The question here is at which biaxial strain in the (001) plane the density of BaNi3O4 (Cmmm) reaches 5.258 g/cm³, to within 0.006 g/cm³. We answer it with CHGNet 0.3.0 calculations in the chgnet package. The runs are restricted to -4.5, -3, -1.5 and 0 %. No other settings can be used.

A first calculation at 0 % yields 5.176 g/cm³. So far the result is too low, and we know that stretching a crystal usually lowers its density. That points to −1.5 % as the next setting. It gives 5.221 g/cm³. From a straight line through the last two runs, the target should lie near −2.7 %. A run at −3 %, the nearest setting on offer, gives 5.258 g/cm³. The result lies within the tolerance, which ends the search after three runs.